**Which of the crystals of three elements has the volume per atom we need**

I went looking among 9 crystals of three elements for one with a volume per atom of 18.32 Å³ (tolerance 0.40 Å³), running the unnamed code with HSEsol on one candidate after another. The mean atomic mass is already known for every candidate, and I list it below.

```
candidate	mean atomic mass (u)
Cu2AgSn3 (R-3c)	99
CuGe2As3 (Cc)	72
HfZn3Al3 (R-3m)	65
PdPtSi (half-Heusler)	110
YIn3O6 (R3)	53
InAu6Bi5 (R32)	195
ZrNbC2 (P-3m1)	52
TiSnO4 (P2_12_12_1)	38
Zr4CN2 (I-4m2)	58
```

For crystals of three elements, previous results suggest that a higher mean atomic mass tends to mean a larger volume per atom, and I picked candidates accordingly. The first crystal I calculated was Zr4CN2, which gave 13.78 Å³. That was too low. I tried PdPtSi next, with a mean atomic mass of 110 u, which is higher, and found 14.90 Å³. As the last result was too low, the search moved to a higher mean atomic mass and took InAu6Bi5 (195 u), giving 24.29 Å³. The search has come up empty. From what I have computed so far, and from the rule that steered the search, the mean atomic mass of the crystal we are after ought to lie between 110 u and 195 u. None of the untried candidates has a value there. For PdPtSi I found 14.90 Å³, which is the closest result.